Here is the search for a formation energy of -1.421 eV/atom, within 0.100 eV/atom, among 13 crystals of space group C2. The formation energy was calculated for one candidate at a time, with SevenNet-0+D3(BJ) in SevenNet.

We already have the mean atomic mass for all of them, as listed here.

```
candidate	mean atomic mass (u)
MgZn4CdO6	41.19
Si2GeSnO8	31.29
BiSbBr6	101.27
MgZn5O6	37.27
Zn2Cd3Sn3O8	59.51
MgZnCd4O6	52.94
ZnHg2Se3	117.25
Al3Ga4As7	63.16
Si3CO8	18.69
TiSi3O8	21.68
BaTi2O5	39.13
LuScSi2O7	35.28
Zn6Te5Se	92.44
```

Within crystals of space group C2, earlier results point to a higher formation energy for those with a higher mean atomic mass in most cases, so I used that as a guide.

For ZnHg2Se3, the first candidate, the formation energy came out as -0.294 eV/atom. Being above the target, this pointed towards a lower mean atomic mass, so I took Zn6Te5Se next, with a mean atomic mass of 92.44 u, and got -0.435 eV/atom. Too high, so I moved to a crystal with a lower mean atomic mass, namely Al3Ga4As7 (63.16 u), which gave -0.372 eV/atom. The result for Al3Ga4As7 moved away from the target, against the rule of thumb, so the mean atomic mass is clearly not all that counts. With the result too high, I turned to Si2GeSnO8, which has a lower mean atomic mass (31.29 u), and obtained -2.188 eV/atom. A straight line through the last two results puts the target at a mean atomic mass of about 44.75 u. Of those left, MgZn4CdO6 comes nearest with 41.19 u, and it gave -1.602 eV/atom. With the result too low, I turned to MgZnCd4O6, which has a higher mean atomic mass (52.94 u), and obtained -1.382 eV/atom. This crystal fits the target, so no further candidates needed checking.